# The biaxial strain in the (0001) plane at which MnTe (NiAs type) reaches the mean nearest-neighbour distance I was after

At which biaxial strain in the (0001) plane does the mean nearest-neighbour distance of MnTe (NiAs type) come to 2.7671 Å, within 0.0020 Å? I tried to answer this with AM05 calculations in VASP. Only the following settings could be computed: -1, 0, +1 and +2 %.

My first run, at +1 %, gives 2.7909 Å. So far the value was too high. It is well established that stretching a crystal usually moves its atoms apart, so the next setting to try was −1 %, and it gave 2.7664 Å. Since this is within the tolerance, there was no need for another run.